The question was at which pressure the shortest interatomic distance of Ge (I4_132) would reach 2.442 Å, within 0.002 Å. Calculations with PBE in the unnamed code were used to answer it. No settings other than -2, -1, 0, 0.3, 0.7, 1.5, 3, 5, 7.5 and 10 GPa could be used for the runs.

The first run, at 0 GPa, gave 2.447 Å. So far the result had been too high. It is known that pressure usually brings the atoms closer together. The search therefore moved to 5 GPa, and this gave 2.324 Å. A straight line through the two most recent runs met the target at roughly 0.20 GPa. Since 0.3 GPa was the nearest available setting, it was taken next. It gave 2.436 Å. The search ended without success. Between the neighbouring settings 0 GPa and 0.3 GPa the result crossed the target of 2.442 Å, but both values lay outside the tolerance. The nearer of the two was 0 GPa, at 2.447 Å, and a straight line between them gave about 0.14 GPa for the target.

For reference, every run of this search is collected below in chronological order.

| pressure (GPa) | shortest distance (Å) |
|---|---|
| 0 | 2.447 |
| 5 | 2.324 |
| 0.3 | 2.436 |